Which pressure gives Mg5ZnO6 (P31m) a change in volume per atom of -3.8 %, within 0.6 %, is determined here by calculations with PET-OMAD-S in UPET. Runs could be performed at 5, 10, 15 and 20 GPa and at no other settings.

At 10 GPa, the first run yields -12.2 %. With the result too low and no direction yet known, a second run is made at 20 GPa, giving -16.7 %. The last step went the wrong way, so the next run is at 5 GPa, on the other side. It gives -4.0 %. With -4.0 % at 5 GPa, the search ends after three runs.